Calculations in CP2K 2026.2 with LDA are used here. They should find the pressure at which GaIn2Te2Se (Immm) reaches a lattice parameter a of 4.1247 Å, within 0.0040 Å. The choice of settings is fixed. Calculations can be done at 0, 1, 2 and 3 GPa, and at no other values.

First try: 0 GPa. This gives 4.1386 Å. Our value is too high. Because pressure usually shortens the lattice parameters, the search moves toward 1 GPa. That run gives 4.1162 Å. So no available setting works. The neighbours 0 GPa and 1 GPa bracket 4.1247 Å, but both results fall outside the tolerance. 1 GPa is closest, with 4.1162 Å. A straight line through the two results meets the target at roughly 0.6 GPa.